## Dependence of the lattice parameter a of In6SbAs2P3 (P-4m2) on pressure

The pressure at which In6SbAs2P3 (P-4m2) attains a lattice parameter a of 4.1916 Å, within 0.0070 Å, is sought through calculations with PBEsol in GPAW 26.7.0. The computed data cover only the settings 0, 2, 4, 6 and 8 GPa.

Initially, at 0 GPa, the value is 4.2748 Å.

The result is too high, and because pressure usually shortens the lattice parameters, the correction points toward 4 GPa. The run there gives 4.1932 Å.

This is within the tolerance of the target, and the search ends.